Using PBE+D3(BJ) in GPAW, I vary the biaxial strain in the (100) plane until the minimum direct gap of PtSnS4 (P2/m) is 1.34 eV to within 0.03 eV. The settings open to me are -2, -1, 0, +1 and +2 %, and nothing else.

At 0 % the result is 1.06 eV. The value is below the target. To find out which way to move, I ran +1 %, which gives 0.92 eV. Drawing a straight line through the last two points puts the target near -2.0 %. At -2 %, the nearest available, the result is 1.35 eV. That matches 1.34 eV within tolerance. Done.